**Finding the pressure that gives Pb (fcc) the wanted mean nearest-neighbour distance**

Here's the question: at which pressure does the mean nearest-neighbour distance of Pb (fcc) reach 3.433 Å, to within 0.003 Å? We answer it with MEAM calculations in LAMMPS 22 Jul 2025. The runs available to us cover 0, 1, 2 and 3 GPa, and nothing in between.

At 0 GPa, the first calculation comes out at 3.500 Å. We are too high at this point. The physics helps here: pressure usually brings the atoms closer together. So we move to 2 GPa, and that gives 3.453 Å. Drawing a straight line through these two points, the target falls at roughly 2.9 GPa. We go to 3 GPa, the closest setting we can use, and get 3.432 Å. Here the result is inside the tolerance, and the search is done after three runs.